We search 8 crystals of space group Cmmm that contain silicon for a crystal whose formation energy is -0.52 eV/atom to within 0.07 eV/atom. Each candidate is calculated separately with SevenNet-l3i5, using SevenNet.

The table below gives the mean nearest-neighbour distance for each candidate, taken from earlier calculations.

| candidate | mean nearest-neighbour distance (Å) |
|---|---|
| SiGeO4 | 1.82 |
| Ba3CaSi8 | 2.72 |
| Hf2SiGeO8 | 1.88 |
| Ba3SrSi8 | 2.74 |
| TiSi | 2.64 |
| ZrSi3O8 | 1.76 |
| ZrSiSe4 | 2.54 |
| Ba3MgSi8 | 2.72 |

The choice is guided by earlier results for crystals of space group Cmmm that contain silicon, in which a larger mean nearest-neighbour distance mostly goes with a higher formation energy.

The search begins with Ba3SrSi8, for which the formation energy is -0.34 eV/atom. Because the last result is too high, the next choice is TiSi, a crystal with a smaller mean nearest-neighbour distance (2.64 Å). It gives -0.56 eV/atom. This crystal therefore meets the target of -0.52 eV/atom, and the search is complete.